**Biaxial strain in the (001) plane as a control on the density of SrHF (half-Heusler)**

We ask at which biaxial strain in the (001) plane the density of SrHF (half-Heusler) reaches 3.596 g/cm³, within 0.008 g/cm³, and answer with AM05 calculations in Quantum ESPRESSO 7.5. Runs are available at -1.5, -0.75, 0, +0.75 and +1.5 % and at no other setting.

The first run, at 0 %, gives 3.669 g/cm³. With the value too high, the study turns to the side that the physics favours, because stretching a crystal usually lowers its density. It runs +1.5 % and obtains 3.594 g/cm³. The value is close enough to the target, so the search concludes after two runs. Interpolation between the calculated points gives about +1.460 % for exactly 3.596 g/cm³.